## How to set the biaxial strain in the (10-10) plane so that TaVCN (P3m1) reaches a chosen volume per atom

At what biaxial strain in the (10-10) plane does TaVCN (P3m1) reach a volume per atom of 10.4 Å³, to within 0.1 Å³? Calculations with PBE in SIESTA can settle this. The choice is limited to 0, +1.5, +3 and +4.5 %, so any answer has to be one of those.

The run at +4.5 % is the starting point, and it yields 10.9 Å³.

At this point the result is too high. The physics helps here: stretching a crystal usually gives it more volume. So +1.5 % is the sensible next step, and it returns 10.4 Å³. That meets the target within the tolerance, and the search ends here.